The runs below search 10 crystals that contain boron for one whose band gap is 1.21 eV, allowing 0.05 eV either way. Each run covers one candidate and uses r2SCAN in VASP.

For each candidate, the mean nearest-neighbour distance is already known from previous calculations. These values are listed below.

| candidate | mean nearest-neighbour distance (Å) |
|---|---|
| Al2B3Sb5 (Imm2) | 2.3590 |
| AlBSbP (P3m1) | 2.1631 |
| Co2NiPtB4 (Pm) | 1.9646 |
| InCu2BSe4 (I-4) | 2.2407 |
| AlBAs2 (P-3m1) | 2.4234 |
| Sc3TlB (Pm-3m) | 2.5340 |
| B4PN3 (P-43m) | 1.6656 |
| TlBO3 (R-3c) | 1.5551 |
| Al2BAs3 (I-4m2) | 2.3057 |
| Sc4In2BN7 (I4mm) | 2.0042 |

Within crystals that contain boron, previous results show an opposite trend between the two properties: as the mean nearest-neighbour distance increases, the band gap mostly decreases. The next candidate is chosen with this in mind.

1. The search starts with Co2NiPtB4, whose band gap turns out to be 0.00 eV.
2. That is below the target. The next candidate therefore has a smaller mean nearest-neighbour distance: TlBO3, at 1.5551 Å, which gives 1.18 eV.

The search stops here, since this crystal is the one that was looked for.